# Choosing pressure to set the volume per atom of ZrTiO4 (P-4m2)

I search for the pressure that brings the volume per atom of ZrTiO4 (P-4m2) to 10.09 Å³ ± 0.03 Å³, calculating with PBEsol in Quantum ESPRESSO 7.5. Runs are available at 0, 3, 6 and 12 GPa and at no other settings.

Starting at 3 GPa, I get 10.23 Å³. My current result is too high, and pressure lowers the volume per atom. I therefore chose 6 GPa and obtained 10.08 Å³. The value is close enough to 10.09 Å³, so I end the search after two runs.